# Tuning the thickness of a film with (10-10) faces to reach a chosen density of states near the Fermi level for CoS (NiAs type)

Task: find the thickness of a film with (10-10) faces that gave CoS (NiAs type) a density of states near the Fermi level of 0.954 states/eV per atom, to within 0.010 states/eV per atom. The calculations were done with r2SCAN+rVV10 in the unnamed plane-wave code. Calculations were limited to the settings 5.7, 8.6, 11.4 and 14.3 Å.

The search started with a run at 14.3 Å, which gave 0.691 states/eV per atom. With the first run at the end of the available range and its result too low, every remaining candidate lay on one side. We took 8.6 Å next and obtained 0.822 states/eV per atom. The direction was right, though the step was too small. A run at 5.7 Å, further along, gave 0.955 states/eV per atom. This fell within the tolerance, so the search was complete after three runs.

The table below lists every run described above, in the order in which it was carried out.

```
thickness (Å)  DOS within 0.2 eV of the Fermi level (states/eV per atom)
14.3                                                               0.691
8.6                                                                0.822
5.7                                                                0.955
```